Problem: find the strain along [001] under uniaxial stress for which the calculated volume per atom of Sr2NbAlO6 (P4/mmm) lies within 0.01 Å³ of 11.98 Å³. Method: r2SCAN, in VASP. Only the following settings are available for runs: -2, -1, 0, +1 and +2 %.

At 0 %, the starting point, the result is 12.05 Å³. The value so far is too high. Since stretching a crystal usually gives it more volume, the next setting should be −2 %. The run at −2 % gives 11.92 Å³.

From a straight line through the last two points we estimate −1.1 %. The closest setting available is −1 %, giving 11.98 Å³. Since this is within the tolerance, the search is finished after three runs.